Screening crystals of space group Pmm2 to match a target density

Which of 9 crystals of space group Pmm2 had a density of 2.8 g/cm³, within 0.2 g/cm³? To find out, we calculated the density of one candidate at a time, using PBE+D3(BJ) in VASP 6.6.1. Before starting, we collected the known mean atomic mass of each candidate in a table.

| candidate | mean atomic mass (u) |
|---|---|
| ZrMoPBr | 74.5 |
| TiSnPbC | 96.4 |
| TiMo3Se8 | 80.6 |
| TaNbW2S8 | 74.8 |
| GaB7P4N4 | 20.3 |
| AlAuSeS | 83.7 |
| Sc3Al2B3N8 | 20.8 |
| CuRuPCl | 57.8 |
| ScAuSeS | 88.2 |

Among crystals of space group Pmm2, a higher mean atomic mass had mostly gone together with a higher density in earlier results. This pattern helped us decide which candidate to try. We began with ScAuSeS and obtained a density of 7.4 g/cm³. This was too high, so next we chose a crystal with a lower mean atomic mass: GaB7P4N4, whose mean atomic mass is 20.3 u. It gave 2.7 g/cm³. This was the crystal we had been looking for, so the search stopped here.